**Controlling the density of PbS (rock salt) with the pressure**

To find the pressure at which PbS (rock salt) has a density of 7.00 g/cm³ (within 0.06 g/cm³), I ran PBE calculations in the unnamed plane-wave code. Calculations can only be done at -2, -1, 0, 3, 50, 75 and 100 GPa.

Starting at 0 GPa, the result is 7.32 g/cm³. So far the value is too high. The next setting follows from the fact that pressure raises the density, which points to -2 GPa. Its result is 7.03 g/cm³. That result is within the tolerance of the target, which ends the search.